The target was a density of 5.56 g/cm³, with a tolerance of 0.20 g/cm³, and the candidates were 14 crystals of space group Cmcm. Each run used PBE in Quantum ESPRESSO 7.5 and covered a single candidate.

The known mean atomic mass of each candidate is given below.

```
candidate	mean atomic mass (u)
ZnSn2O5	48
Ca3Mn2O7	29
RbHO	34
ZrSnH3	43
Si	28
Ag	108
CaTiO3	27
NaHg	112
NaHO	13
CsFe2Se3	80
Al2Ni	38
CaCuSO	38
TiVO4	27
Si3Ge	39
```

Earlier data on crystals of space group Cmcm showed a higher mean atomic mass mostly paired with a higher density. The next candidate was chosen with this in mind.

The first candidate was Si, whose density came out as 2.12 g/cm³. Since the value was below the target, the search moved to a higher mean atomic mass with CsFe2Se3, at 80 u, which gave 4.63 g/cm³. From the last two results, a linear estimate gave a mean atomic mass of about 99 u. Of those not yet calculated, Ag was nearest at 108 u. It gave 9.55 g/cm³. The search was closed after three runs. Based on what had been computed and on the rule that steered the choice of candidates, a mean atomic mass between 80 u and 108 u was expected for the wanted crystal. No untried candidate fell between those bounds. The result nearest to the goal was 4.63 g/cm³, obtained for CsFe2Se3.